## Selecting from crystals that contain germanium by band gap

In this example we search 8 crystals that contain germanium for a band gap of 0.842 eV, allowing 0.100 eV, and we calculate the band gap of one candidate at a time with PBE+U in GPAW. The crystal structures used here had been relaxed beforehand with PBEsol.

The table below lists the mean atomic mass of every candidate, which is known in advance.

| candidate | structure | mean atomic mass (u) |
|---|---|---|
| ZrHfGe2O8 | C222 | 45.2 |
| Zn2GeSnO6 | R3 | 41.8 |
| Cu2GeSnO6 | R3 | 41.4 |
| Hf2NbGeO8 | Pmm2 | 54.2 |
| Cd2GeSnO6 | R3 | 51.2 |
| Mg2GeSnO6 | R3 | 33.6 |
| GeFe2O4 | spinel | 35.5 |
| NiAg2GeO4 | Pmm2 | 51.4 |

Since earlier results for crystals that contain germanium mostly pair a higher mean atomic mass with a smaller band gap, we can use the mean atomic mass to steer the search among these candidates.

We start with Hf2NbGeO8, whose band gap comes out as 0.000 eV. To raise the result, a candidate with a lower mean atomic mass is selected: Cd2GeSnO6 (51.2 u), giving 0.835 eV. With this result inside the tolerance, we have found the crystal we were looking for.